I want to find the pressure at which the density of GaBN2 (Pmm2) reaches 4.194 g/cm³, within 0.020 g/cm³, using r2SCAN+rVV10 calculations in VASP. Runs are possible at 0, 1.5, 3 and 4.5 GPa and at no other setting.

I started at 3 GPa and got 4.308 g/cm³. So far the result is too high. I know that pressure raises the density, so the next setting to try was 1.5 GPa. It gave 4.201 g/cm³. That matches 4.194 g/cm³ within tolerance. Done.